# Finding the biaxial strain in the (001) plane that gives CrFeNi2 (Pmmm) a chosen mean nearest-neighbour distance

At which biaxial strain in the (001) plane does CrFeNi2 (Pmmm) reach a mean nearest-neighbour distance of 2.4742 Å, within 0.0030 Å? We answer this with SevenNet-l3i5 calculations in SevenNet. Only the settings -1.6, -0.8, 0, +0.8 and +1.6 % are available for runs.

At 0 %, the first result is 2.4464 Å.

Next comes +1.6 %, chosen because stretching a crystal usually moves its atoms apart and the value so far is too low. This run gives 2.4737 Å.

This lies within the tolerance of the target, so the search ends after two runs.